Searching among crystals of four elements for a target volume per atom

Among 14 crystals of four elements, the aim is to find one with a volume per atom of 13.69 Å³, within 0.70 Å³, calculating one candidate at a time with PBEsol in VASP 6.6.1.

Each candidate's mean atomic mass is known in advance, as the following table shows.

```json
[
  {"candidate": "Zn2HgTe2Se (Imm2)", "mean atomic mass (u)": 111},
  {"candidate": "Cs2CdTe2O6 (R-3m)", "mean atomic mass (u)": 66},
  {"candidate": "ZrZn4Bi2P2 (P4/mmm)", "mean atomic mass (u)": 93},
  {"candidate": "YSc2In3N6 (Cm)", "mean atomic mass (u)": 51},
  {"candidate": "Zn6Te2Se3S (P3m1)", "mean atomic mass (u)": 76},
  {"candidate": "ScMnNi2P2 (Pmn2_1)", "mean atomic mass (u)": 47},
  {"candidate": "Ga2In3Tl3C6 (Pm)", "mean atomic mass (u)": 84},
  {"candidate": "CuAg4AuSn4 (Pm)", "mean atomic mass (u)": 117},
  {"candidate": "LaZrNO2 (Imma)", "mean atomic mass (u)": 55},
  {"candidate": "Cs2NaBiCl6 (Fm-3m)", "mean atomic mass (u)": 71},
  {"candidate": "Rb2SnBr2Cl4 (I4/mmm)", "mean atomic mass (u)": 66},
  {"candidate": "ZnBe2CdO4 (Pm)", "mean atomic mass (u)": 32},
  {"candidate": "SrAg4BiP (R3m)", "mean atomic mass (u)": 108},
  {"candidate": "Li2TiPbO4 (I-4m2)", "mean atomic mass (u)": 42}
]
```

Within crystals of four elements, earlier results show that the volume per atom is mostly larger where the mean atomic mass is higher. This tendency guides the selection. With CuAg4AuSn4 as the first candidate, the result is 20.67 Å³. To bring the value down, the next candidate is Ga2In3Tl3C6, whose mean atomic mass is lower at 84 u. The result is 16.76 Å³. Linear estimation from the last two results gives a mean atomic mass of about 58 u. Of the remaining crystals, LaZrNO2, at 55 u, lies nearest, and it yields 13.86 Å³. LaZrNO2 meets the target with 13.86 Å³, after three runs.